The question is at which pressure the mean nearest-neighbour distance of Ba2TiRuO6 (P4/mmm) reaches 2.1549 Å, within 0.0010 Å. Calculations with PBE in VASP are used to answer it. Runs can be carried out at 0, 2, 4 and 6 GPa, and at no other setting.

The initial run is made at 0 GPa and gives 2.1720 Å. Because pressure usually brings the atoms closer together, the search can respond to a value that is too high in a definite way. It continues with 4 GPa. That run gives 2.1556 Å. With this value the target is reached within the tolerance. The search is complete.